Finding a set Fermi velocity among crystals with the antifluorite structure

This entry searches 9 crystals with the antifluorite structure for one with a Fermi velocity of 8.4 ×10⁵ m/s, within 0.1 ×10⁵ m/s. Candidates are calculated one by one with LDA (VWN) in FLEUR. Geometries were not relaxed here. They were taken from a relaxation with PBEsol.

Known mean atomic mass for each candidate:

```
candidate  mean atomic mass (u)
Ga2Au                       112
Ga2Pt                       112
Al2Ni                        38
Al2Pt                        83
Ti2Co                        52
Al2Ir                        82
Al2Au                        84
Al2Rh                        52
Cd2Pt                       140
```

The choice follows a trend seen in earlier results for crystals with the antifluorite structure. There, a higher mean atomic mass mostly means a higher Fermi velocity.

The search starts with Al2Au. The result is 10.9 ×10⁵ m/s. The result is above the target. Ti2Co has a lower mean atomic mass (52 u) and is tried next. It gives 2.8 ×10⁵ m/s. A linear estimate from the last two results gives a mean atomic mass of about 74 u. The nearest candidate left is Al2Ir (82 u). Result: 8.5 ×10⁵ m/s. This is the one that was looked for, with the target of 8.4 ×10⁵ m/s met.